## Finding the biaxial strain in the (0001) plane that gives B2PN (R3m) a target density

At which biaxial strain in the (0001) plane does the density of B2PN (R3m) come to 3.08 g/cm³, within 0.01 g/cm³? We answer this with PET-MAD-S 1.6 calculations in UPET. Runs are available at -2, -1, 0, +1 and +2 % and at no other setting.

We start at +2 % and obtain 3.03 g/cm³.

The value so far is too low. Since stretching a crystal usually lowers its density, the search moves to 0 %, which gives 3.13 g/cm³.

The linear estimate from the last two runs points to about +1.0 %, so we run at +1 %, the closest available setting. It yields 3.08 g/cm³.

This is within the tolerance, so the search ends.